The aim is to find, among 15 crystals of space group P4/mmm that contain nitrogen, one with a Young's modulus of 196 GPa (tolerance 10 GPa). Candidates are calculated one by one using PET-OMat-S in UPET 0.3.1. Previous calculations supply the volume per atom of each candidate, shown in the table that follows.

\begin{tabular}{lr}
\hline
candidate & volume per atom (Å³) \\
\hline
Mo2SiN & 13.06 \\
Ca2Mn2N & 19.29 \\
Mg6SbPN2 & 15.73 \\
Mg2Mn2N & 14.17 \\
ScGaN2 & 10.83 \\
Zr2AsN & 16.61 \\
Mn6PtOsN2 & 11.53 \\
Ni2CN & 8.40 \\
Sr6SbPN2 & 27.36 \\
Ca6SbPN2 & 22.11 \\
ZrCrN2 & 10.90 \\
Cd2Cu2N & 16.28 \\
TiAlN2 & 9.18 \\
GaCo2NiN & 10.60 \\
Zr2TiTaN4 & 11.21 \\
\hline
\end{tabular}

Earlier work on crystals of space group P4/mmm that contain nitrogen suggests that their volumes per atom and Young's moduli mostly move in opposite directions, a larger volume per atom going with a lower Young's modulus. That guided the selection here.

The search begins with Ca6SbPN2, whose Young's modulus comes out at 119 GPa.

With the result too low, the next choice is Ca2Mn2N, which has a smaller volume per atom (19.29 Å³). The calculation gives 67 GPa.

Ca2Mn2N did not follow the expected tendency and moved away from the target, so volume per atom is only a partial guide. Further candidates follow. With the result too low, the next choice is Mo2SiN, which has a smaller volume per atom (13.06 Å³). The calculation gives 123 GPa.

As the result falls short of the target, the next candidate has a smaller volume per atom. TiAlN2 (9.18 Å³) yields 378 GPa.

Draw a straight line through the last two results. It reaches the target near a volume per atom of 11.95 Å³. The closest remaining candidate is Mn6PtOsN2 (11.53 Å³), and it gives 196 GPa.

That matches 196 GPa closely enough, so the search stops after five runs.